The aim is to find the share of O replaced by S that brings the lattice parameter a of BeO (P4_2/mnm) to 5.696 Å, to within 0.060 Å. Each run is a calculation with PBEsol in Quantum ESPRESSO. Calculations are available only at 0, 25, 87.5 and 100 %.

The first run, at 100 %, gives 5.869 Å. At the first setting, which lies at the edge of the range, the value was too high. The search continues on the only side left, with 25 %, and the result is 4.985 Å.

On a straight line through the last two runs, the target falls at roughly 85 %. The next run is therefore at 87.5 %, which gives 5.717 Å. The result is within the tolerance, and with that the search is complete after three runs.